The question is at which biaxial strain in the (0001) plane the density of Si5PbN8 (R-3m) reaches 5.284 g/cm³, within 0.020 g/cm³. Calculations with PET-OMat-S in UPET answer it. The calculations cover only the settings 0, +1.5, +3 and +4.5 %.

The search starts at 0 %. This gives 5.670 g/cm³. So far the value is too high. It is known that stretching a crystal usually lowers its density. The search therefore moves to +3 %, which gives 5.405 g/cm³. A straight line through the last two runs reaches the target at about +4.4 %. The nearest setting available is +4.5 %. It gives 5.281 g/cm³. At +4.5 %, the value is 5.281 g/cm³. This meets the target.